## Which thickness of a film with (010) faces gives TiSi2 (Immm) the mean nearest-neighbour distance we want?

At which thickness of a film with (010) faces does the mean nearest-neighbour distance of TiSi2 (Immm) reach 2.5795 Å, to within 0.0010 Å? Calculations with r2SCAN in the unnamed code can answer that. Not every setting is open to calculation. Runs can be carried out at 5.1, 8.5, 11.9 and 15.4 Å only.

At 11.9 Å, the starting point, the result is 2.6076 Å. This lies above the target. A second run at 5.1 Å is needed to find the direction, and it gives 2.5801 Å. Close enough: the search is complete.